Target band gap in crystals that contain gallium

This search looks for a band gap of 0.341 eV, within 0.050 eV, among 10 crystals that contain gallium. Each candidate is calculated in turn, using PBE in GPAW 26.7.0. Before these calculations, all structures had been relaxed with PBEsol. The table lists the mean atomic mass of each candidate. These values are already known.

```
candidate	mean atomic mass (u)
LiGa3Tl3Bi (P4mm)	129.8
Ga2Cd3Pt3 (Pmm2)	132.7
Al2GaP3 (C222_1)	36.1
GaSb3As4 (P3m1)	91.8
MgScGaSnN4 (Pm)	39.2
AlGaS3 (Cm)	38.6
GaAgSeO (R3m)	68.1
GaInCu2O4 (P2/m)	47.0
Ga6SbAs2P3 (Cm)	65.2
Lu2GaPt8Sb (R3m)	175.2
```

In earlier results for crystals that contain gallium, the mean atomic mass and the band gap mostly move in opposite directions. A higher mean atomic mass points to a smaller band gap. This guides the search. The first candidate is Ga2Cd3Pt3. Its band gap comes out as 0.000 eV. Below the target, so we move to a lower mean atomic mass. GaSb3As4 has 91.8 u and gives 0.000 eV. This falls short. The next candidate, Ga6SbAs2P3, has a lower mean atomic mass of 65.2 u. Its result is 0.361 eV. The target is met by Ga6SbAs2P3, with 0.361 eV, after three runs.